To find which of 12 crystals that contain indium has a minimum direct gap of 0.4 eV within 0.1 eV, I calculated the candidates one by one using CP2K 2026.2 at the PBE+D3(BJ) level. The candidates and their known mean atomic masses are as follows.

```
candidate           mean atomic mass (u)
AlIn2P3 (I-4m2)                     58.3
ZnAlInO4 (R3m)                      38.7
Cs2InAgCl6 (Fm-3m)                  70.1
In8Se7S (Cm)                        94.0
AlGa2InS6 (R3)                      47.4
MgInSe2I (P2/m)                     84.8
LiInSe2 (I-42d)                     69.9
In3TeSeS (Cm)                       97.2
GaInP2 (R3m)                        61.6
GaInAg2S4 (I-4)                     66.1
In2S3 (Cc)                          65.2
AlGaIn2O6 (Cm)                      42.2
```

Earlier results for crystals that contain indium show that those with a higher mean atomic mass mostly have a smaller minimum direct gap, and I used this to guide the choice.

I began with LiInSe2, which gave 1.6 eV.

With the result too high, a higher mean atomic mass was called for, and In3TeSeS (97.2 u) came next, giving 0.4 eV.

Its value matches the target of 0.4 eV within the tolerance, so this is the crystal I was looking for.